## Finding the biaxial strain in the (001) plane at which Al2GaSb2As (Imm2) has the required minimum direct gap

For Al2GaSb2As (Imm2), the biaxial strain in the (001) plane that gives a minimum direct gap of 0.456 eV, within 0.005 eV, is sought here with PBE in GPAW. The accessible settings are limited to 0, +0.5, +1 and +1.5 %, and no intermediate values can be run.

The search starts at +1 %, which gives 0.444 eV. To find the direction, a second run is made at 0 %, because the first value is too low. The result is 0.474 eV. Next, a linear estimate through the last two runs gives about +0.60 %, so the run is made at +0.5 %, the nearest available. It gives 0.459 eV. Here the result falls within the tolerance, which concludes the search.

Below, each run described above appears in the sequence in which it was performed.

| strain (%) | minimum direct gap (eV) |
|---|---|
| 1 | 0.444 |
| 0 | 0.474 |
| 0.5 | 0.459 |